# Search over biaxial strain in the (0001) plane for a chosen volume per atom in SrMg2N2 (P-3m1)

At which biaxial strain in the (0001) plane does the volume per atom of SrMg2N2 (P-3m1) come to 13.9 Å³, within 0.1 Å³? Calculations with PBE in Quantum ESPRESSO 7.5 are used to answer this. Calculations are available only at the following settings: -3.6, -2.4, -1.2 and 0 %.

The first setting tried is −1.2 %, and the value there is 14.4 Å³. Because stretching a crystal usually gives it more volume, a value that is too high points the search towards −3.6 %, where the result is 13.9 Å³. That is within the tolerance: −3.6 % gives 13.9 Å³, and two runs were needed in all.